### Reaching a target minimum direct gap in SnPb3O4 (I4mm) by varying the biaxial strain in the (001) plane

We want the biaxial strain in the (001) plane at which SnPb3O4 (I4mm) has a minimum direct gap of 1.548 eV. A deviation of up to 0.020 eV is acceptable. The calculations use LDA in FLEUR MaX-R8.1. Before these calculations, all structures had been relaxed with rev-vdW-DF2. Runs are available only at -2.4, -1.2, 0, +1.2 and +2.4 %.

At 0 %, the first run yields 1.823 eV.

The value lies above the target. One point does not fix the direction. So we try -1.2 % next, which gives 1.948 eV.

The last two runs define a straight line. That line hits the target at roughly +2.6 %. The run at +2.4 %, the nearest setting, gives 1.548 eV.

The target was 1.548 eV. This result lies within the tolerance, so we stop after three runs.